How the strain along the line at right angles to a shortest lattice vector under uniaxial stress sets the mean nearest-neighbour distance of GaTlTe2 (single layer)

Our target is a mean nearest-neighbour distance of 2.7282 Å for GaTlTe2 (single layer), within 0.0002 Å, and the setting to vary is the strain along the line at right angles to a shortest lattice vector under uniaxial stress. Each run is a PET-OMat-S+D3(BJ) calculation in UPET 0.3.1. Only certain settings are open to the calculations here, namely -1.5, -0.75, 0, +0.75 and +1.5 %.

Starting at 0 %, we obtain 2.7278 Å. At this point the value is too low. It is well established that stretching a crystal usually moves its atoms apart, so +1.5 % is the sensible next step. It gives 2.7302 Å. With the target caught between the runs at 0 % and +1.5 %, the natural next step is +0.75 %, between the two, which yields 2.7289 Å. The target of 2.7282 Å falls in the gap between two neighbouring settings, 0 % and +0.75 %, and neither result is within the tolerance. The search therefore stops with 0 % as the closest, at 2.7278 Å. Drawing a straight line between the two results suggests the target would be met at about +0.27 %.